### Setting the density of states near the Fermi level of NbWSe2S2 (single layer) by varying the biaxial strain in its plane

The density of states near the Fermi level of NbWSe2S2 (single layer) depends on the biaxial strain in its plane. Runs with r2SCAN+rVV10 in VASP 6.6.1 are used to find where it comes to 0.54 states/eV per atom, within 0.01 states/eV per atom. The crystal structures had been relaxed with PBEsol before these calculations. Runs can only be done at -0.75, 0, +0.75 and +1.5 %. Nothing in between is available.

We start at 0 % and obtain 0.57 states/eV per atom. The value is above the target. To find the direction, a second run is made at +1.5 %, giving 0.52 states/eV per atom. Joining the last two results by a straight line gives about +0.90 % for the target. At +0.75 %, the nearest setting, the result is 0.54 states/eV per atom. This meets the tolerance, which ends the search after three runs.